Step by step: choosing the pressure for a wanted density of states near the Fermi level in ReMoSe4 (P-6m2)

Our goal was a density of states near the Fermi level of 0.587 states/eV per atom, within 0.004 states/eV per atom, for ReMoSe4 (P-6m2). The question was which pressure gave this, and we found out by calculation with r2SCAN+rVV10 in VASP 6.6.1. As a first step, done beforehand, the crystal structures had been relaxed with r2SCAN+D3(BJ). We restricted ourselves to 0, 1.5, 3, 4.5 and 6 GPa, because no calculations could be carried out at any other setting.

Our first run was at 6 GPa. It gave 0.513 states/eV per atom.

We had started at one end of the range, and the result there was already too low. Because no setting lay further out on that side, the search could only continue in the other direction. The next run used 4.5 GPa and returned 0.540 states/eV per atom.

A linear estimate from the last two runs put the target near 1.9 GPa. We used 1.5 GPa, the closest setting we could take, and obtained 0.588 states/eV per atom.

Since this was close enough to the target of 0.587 states/eV per atom, no further runs were needed.